To find out which share of Hg replaced by Mg gives Hg2GeSe4 (I-4) a lattice parameter a of 8.2846 Å, within 0.0030 Å, we carry out a series of optB88-vdW calculations in SIESTA 5.4.2. Calculations are available only at the following settings: 0, 25, 50, 75 and 100 %.

Starting at 0 %, the result is 8.2946 Å. Starting at the limit of the range, the first run gave too high a value. The remaining settings all lie on one side of it. Of these, 50 % comes next. Its run gives 8.2748 Å. The last two runs, joined by a straight line, suggest about 25 %. We therefore try 25 %, the nearest available setting, which gives 8.2863 Å. That is close enough to the target of 8.2846 Å, and the search stops.